### On the biaxial strain in the (001) plane required for a given volume per atom of Ga4In2As5P (Pm)

The aim was a volume per atom of 24.8 Å³ for Ga4In2As5P (Pm), to within 0.1 Å³, by adjusting the biaxial strain in the (001) plane. The calculations used PET-MAD-S 1.6 in UPET. No settings other than 0, +0.8, +1.6 and +2.4 % can be used for the runs.

At 0 %, the calculation gives 24.2 Å³. At this point the result is too low. It is known that stretching a crystal usually gives it more volume, so the search moves to +1.6 %. This gives 24.8 Å³. That is close enough to the target of 24.8 Å³, and the search concludes after two runs.